The biaxial strain in the (100) plane is sought at which the volume per atom of HfWO5 (Cm) comes to 14.200 Å³, to within 0.010 Å³. Runs use PBEsol with VASP. The entries for this crystal cover -0.5, 0, +0.5 and +1 % and no other settings.

At +1 %, the starting point, the result is 14.286 Å³. The value so far is too high. Since stretching a crystal usually gives it more volume, the next run uses 0 %, which gives 14.122 Å³.

The last two results, joined by a straight line, point to about +0.48 %. At +0.5 %, the nearest setting, the result is 14.203 Å³. The result lies within the tolerance, and the search stops here.